ScAl2GaN4 (P-42m): finding the biaxial strain in the (001) plane that gives the wanted minimum optical phonon frequency

Our target is a minimum optical phonon frequency of 201.75 cm⁻¹ for ScAl2GaN4 (P-42m), within 0.40 cm⁻¹. We vary the biaxial strain in the (001) plane and calculate each setting with PBEsol in Quantum ESPRESSO. At present the workflow accepts just the settings 0, +1.2, +2.4 and +3.6 %.

Our first run uses 0 % and returns 206.52 cm⁻¹. At the outermost setting the first run gives a value that is too high. The remaining candidates all lie on one side, and the next run, with +2.4 %, gives 201.59 cm⁻¹. This lies within the tolerance, and the search closes after two runs.